The aim is a density of states near the Fermi level of 0.56 states/eV per atom for Y4TaN5 (I4), within 0.01 states/eV per atom, by changing the thickness of a film with (110) faces. Each setting was calculated with PBEsol, using the unnamed code. Keep in mind that we can only run the calculations at 5.3, 10.5, 15.8 and 21.1 Å, so the answer has to be one of those settings.

The first run, at 15.8 Å, gives 0.35 states/eV per atom. That lies below the target, and from one run there is no way to know the right direction. So I checked 21.1 Å, and it gives 0.31 states/eV per atom. That step went the wrong way, so the next run is at 5.3 Å, on the other side. It gives 0.57 states/eV per atom. That is close enough to 0.56 states/eV per atom, so no further runs were needed.

So you can follow the steps, I have put all the runs in a table in the order they were made.

\begin{tabular}{lr}
\hline
thickness (Å) & DOS within 0.2 eV of the Fermi level (states/eV per atom) \\
\hline
15.8 & 0.35 \\
21.1 & 0.31 \\
5.3 & 0.57 \\
\hline
\end{tabular}